We sought the share of Cd replaced by Zn at which the Debye temperature of CdSe (wurtzite) reaches 188.4 K, within 3.0 K, using PBEsol calculations in VASP 6.6.1. Runs are available at 0, 25, 50, 75 and 100 % and at no other settings.

The first run, at 25 %, gives 195.4 K. Since the first value is above the target and its dependence on the setting is not yet known, a second run at 50 % was made. The result is 216.5 K. The last step went in the wrong direction, so the next run was made on the other side, at 0 %. It gives 179.3 K. The search ends without a setting inside the tolerance. The results for 0 % and 25 %, which are neighbours in the list of available settings, bracket the target of 188.4 K. The nearer result is that for 25 %, namely 195.4 K, and a straight line between the two would meet the target at about 14 %.